To pin down the biaxial strain in the (010) plane at which ZrTiSi2 (Pmn2_1) had a density of 4.954 g/cm³, within 0.007 g/cm³, a series of PET-OMat-S runs was made in UPET. Only a fixed set of settings was available for the simulations: -0.8, 0, +0.8 and +1.6 %.

The initial run was made at -0.8 % and gave 4.997 g/cm³. The value so far was too high. Since stretching a crystal usually lowers its density, the next run used +0.8 %, which gave 4.907 g/cm³. The last two runs, joined by a straight line, pointed to roughly -0.04 %. At 0 %, the closest setting on offer, the result was 4.950 g/cm³. This result fell within the tolerance, so no further runs were needed. In all, the search took three runs.